I looked for the biaxial strain in the (001) plane at which the volume per atom of CoSb2 (P2_1/c) hits 21.2 Å³ (tolerance 0.1 Å³), using PET-OMat-S in UPET 0.3.1. Runs are only available at 0, +1, +2 and +3 %.

First run at +1 %, result 20.7 Å³.
The value is too low, and since stretching a crystal usually gives it more volume, the next run uses +3 %. It gives 21.2 Å³.
This is within the tolerance, and the search is done.